At which share of Te replaced by S does the density of Bi2Sb2Te3Se3 (Pm) come to 6.662 g/cm³? The tolerance is 0.040 g/cm³. To answer this, I ran PBE+D3(BJ) calculations in VASP. We were limited to runs at 0, 33.3, 66.7 and 100 %.

At 100 %, the first run gives 6.387 g/cm³. The first result, taken at the outermost setting, was under the target. The search can only move one way from there, so 33.3 % followed, giving 6.934 g/cm³. A linear estimate from the last two runs puts the target near 66 %. The closest setting I can use is 66.7 %. The result there is 6.637 g/cm³. The target of 6.662 g/cm³ is met within the tolerance. The search took three runs.